**Search for a target mean nearest-neighbour distance among crystals that contain potassium**

Among 12 crystals that contain potassium, we seek one with a mean nearest-neighbour distance of 3.5134 Å within 0.0500 Å. The mean nearest-neighbour distance is calculated for one candidate at a time with SevenNet-0 in SevenNet 0.13.0. Known values of mean atomic mass for the candidates are given below.

| candidate | structure | mean atomic mass (u) |
|---|---|---|
| KCo2SbAs | I4mm | 70.7 |
| KTl2Bi | Heusler | 164.2 |
| KNa2CoF6 | Fm-3m | 25.8 |
| KHf2BiO6 | P4/mmm | 70.1 |
| KLaZr2O6 | P4/mmm | 45.6 |
| KYCu2O4 | Amm2 | 39.9 |
| CsKPbH6O6 | R3 | 32.1 |
| K2AlAuI6 | P4/mmm | 106.4 |
| K3NbO8 | I-42m | 28.2 |
| K2Na5AgSe4 | Cm | 51.4 |
| KSrHfBiO6 | P4/nmm | 61.0 |
| K4TeO5 | P-1 | 36.4 |

For crystals that contain potassium, prior data suggest that the mean atomic mass and the mean nearest-neighbour distance rise together: a higher mean atomic mass mostly coincides with a larger mean nearest-neighbour distance. This relation is used to guide the search.

1. The search starts with KLaZr2O6, which gives 2.2515 Å.
2. With the result too low, KTl2Bi is selected for its higher mean atomic mass (164.2 u). Its calculated value is 3.5372 Å.

With this result, the desired crystal has been found after two runs in total.